This page records a search among 9 crystals that contain tellurium for a band gap of 1.088 eV, with a tolerance of 0.040 eV. Each candidate is calculated in turn with SCAN in VASP 6.6.1. The geometries used here come from an earlier relaxation with r2SCAN.

The mean atomic mass of all candidates is already available, as shown in the following table.

| candidate | structure | mean atomic mass (u) |
|---|---|---|
| Al4CdAs4Te | R3m | 65 |
| HfSnTe4 | Imma | 135 |
| Cd2HgTe2Se | P3m1 | 127 |
| HgSn2Pb2Te5 | P4mm | 149 |
| ZnPbTe2 | R-3m | 132 |
| MoTeS | R3m | 85 |
| Zn4TeSe2S | Pm | 72 |
| LaScB2Te6 | R-3 | 97 |
| Cd3Te2Se | Cm | 112 |

For crystals that contain tellurium, previous results suggest that the band gap is usually smaller when the mean atomic mass is higher. This steers the search.

A first calculation, for ZnPbTe2, yields a band gap of 0.000 eV. Since the value is too low, a crystal with a lower mean atomic mass comes next. That is Zn4TeSe2S, at 72 u, and it yields 1.122 eV. That makes this the crystal we were after, and the search is complete.